The share of Cl replaced by Br at which the formation energy of TiCrCl6 (single layer) reaches -1.3308 eV/atom, within 0.0090 eV/atom, is sought here by calculations with PBEsol in Quantum ESPRESSO 7.5. The settings considered here are restricted to 0, 33.3, 50, 83.3 and 100 %.

The search is begun at 0 %, where -1.4435 eV/atom is found. The first calculation used the setting at one end of the range and gave a value below the target. The search was accordingly restricted to the remaining side, where 33.3 % yielded -1.3518 eV/atom. The previous step fell short in the right direction. The next run is therefore made at 50 %, giving -1.3076 eV/atom. The target of -1.3308 eV/atom lies between the results for the neighbouring settings 33.3 % and 50 %, but neither result falls within the tolerance. The closest is 33.3 %, with -1.3518 eV/atom. Linear interpolation between the two results places the target at about 41 %.